At which pressure does the minimum optical phonon frequency of Al4TeSeS2 (P3m1) reach 34 cm⁻¹, within 1 cm⁻¹? Calculations with rVV10 in VASP answer this. The available settings are limited to 0, 1.5, 3 and 6 GPa.

Starting at 6 GPa gives a value of 41 cm⁻¹.

With the extreme setting, the first result was too high. The search therefore continued on the one remaining side with 3 GPa, which gave 34 cm⁻¹. The target of 34 cm⁻¹ is met within the tolerance, and the search is complete.